Search for a target degree of spin polarisation near the Fermi level among crystals of four elements

Which of 8 crystals of four elements has a degree of spin polarisation near the Fermi level of 44.74 %, within 1.00 %? To answer this, the degree of spin polarisation near the Fermi level is computed for each candidate in turn, with rMS-RPBEl in VASP 6.6.1. The crystal structures were relaxed beforehand with PBEsol, a different method from the one used for these values. The following table gives the known mean atomic mass of every candidate.

| candidate | structure | mean atomic mass (u) |
|---|---|---|
| MnAlNiIr | Pmmm | 83.21 |
| FeCoNiPt | Pmmm | 92.14 |
| SrMnNiAs2 | I-4m2 | 70.22 |
| SrVNiAs2 | I-4m2 | 69.42 |
| MnAlNiRh | Pmmm | 60.88 |
| MnAlNiAu | Pmmm | 84.40 |
| FeCoPdPt | Pmmm | 104.07 |
| AlCoCuRu | P4mm | 62.63 |

Among crystals of four elements, earlier calculations indicate that those with a higher mean atomic mass generally have a lower degree of spin polarisation near the Fermi level, and the selection was made on this basis.

The first calculation, for FeCoPdPt, yields a degree of spin polarisation near the Fermi level of 15.76 %. This result is too low, so a crystal with a lower mean atomic mass is taken next: SrVNiAs2, with 69.42 u. It gives 38.58 %. The result lies below the target, so AlCoCuRu, whose mean atomic mass is lower at 62.63 u, is calculated next. It yields 44.33 %. This crystal is therefore the one sought.